The task is to pick out, from 9 crystals that contain nitrogen, one that has a minimum direct gap of 3.24 eV within 0.10 eV. We calculate the minimum direct gap for a single candidate at a time with PBE0@PBE, run in GPAW. The geometry of each crystal was taken from a previous relaxation, which used r2SCAN as its method. We already know the mean atomic mass for all candidates, and it is listed below.

```
candidate    structure  mean atomic mass (u)
Si2GeSn3N8          Pm                  42.6
AgNO3              R3m                  34.0
ZrSi3GeSnN8        R3m                  34.2
NaNbN2            R-3m                  36.0
Al5BN6            P3m1                  19.1
YGa5N6           P-3m1                  43.5
AlN           P6_3/mmc                  20.5
YIn2N3            C2/c                  60.1
AlGa2BN4            Pm                  29.2
```

For crystals that contain nitrogen, earlier results suggest that a higher mean atomic mass usually goes together with a smaller minimum direct gap. This gives us a useful hint about which candidate to try next. For Al5BN6, the first candidate, the result is 6.24 eV. This is too high, so we next try a crystal with a higher mean atomic mass: YGa5N6, whose mean atomic mass is 43.5 u. It gives 2.77 eV. A linear estimate from the last two results gives a mean atomic mass of about 40.2 u. The closest remaining candidate is Si2GeSn3N8, at 42.6 u. The result is 3.27 eV. That is close enough to 3.24 eV, which makes this crystal the one we wanted. We needed three runs to find it.